The question is at which pressure the mean nearest-neighbour distance of Ba2ZrTiO6 (P4/mmm) reaches 2.171 Å, within 0.002 Å. It is answered by rev-vdW-DF2 calculations in CP2K 2026.2. Only the settings 0, 2, 4, 6 and 8 GPa can be used for the runs.

At 0 GPa, a value of 2.196 Å is found in the first run. Because pressure usually brings the atoms closer together, a value that is too high indicates on which side the next setting should lie. The setting 4 GPa was taken and yielded 2.179 Å.

From a straight line through the last two results, the target is expected near 5.9 GPa. The run is made at 6 GPa and gives 2.172 Å. The result lies close enough to the target, and no further runs are needed. In total, three runs were made.